Using the unnamed code and PBEsol, we look for the pressure at which the calculated band gap of AlGaO3 (R3c) equals 3.949 eV, allowing a deviation of 0.020 eV. The set of possible settings is fixed: runs can be made at 0, 2.5, 5 and 10 GPa, but not at any other value.

A first run at 0 GPa gives a value of 3.893 eV. Run one took an extreme setting and fell short. Settings on one side are all that is left. Trying 2.5 GPa gives 3.998 eV. No available setting meets the target of 3.949 eV. It lies between the results for the neighbouring settings 0 GPa and 2.5 GPa, yet both miss it by more than the tolerance allows. Of these, 2.5 GPa comes closest with 3.998 eV, while linear interpolation between them places the target at roughly 1.3 GPa.